## Search among crystals of two elements for a given shear modulus

Target: a shear modulus of 59.6 GPa within 2.0 GPa, among 10 crystals of two elements. Each candidate is calculated in turn with PET-OMAD-S in UPET. Below are the volumes per atom of all candidates, as calculated earlier.

```
candidate  structure  volume per atom (Å³)
Si5Pb3           R3m                 26.83
RuTe2           Pa-3                 21.81
SrCa       CsCl type                 45.47
AlNi            R-3m                 12.22
MgAg2           Immm                 17.19
BaI2           P-62m                 40.16
In6Se7        P2_1/m                 25.30
CaS        rock salt                 22.34
CdS        NiAs type                 20.03
Al7In         P4/mmm                 17.36
```

In earlier results for crystals of two elements, volumes per atom and shear moduli mostly move in opposite directions: a larger volume per atom usually means a lower shear modulus. This guides the choice.

1. CdS first. Its shear modulus comes out as 15.7 GPa.
2. Since the result falls short, the next pick has a smaller volume per atom: AlNi at 12.22 Å³, yielding 60.8 GPa.

This crystal is the one looked for, and the search ends here.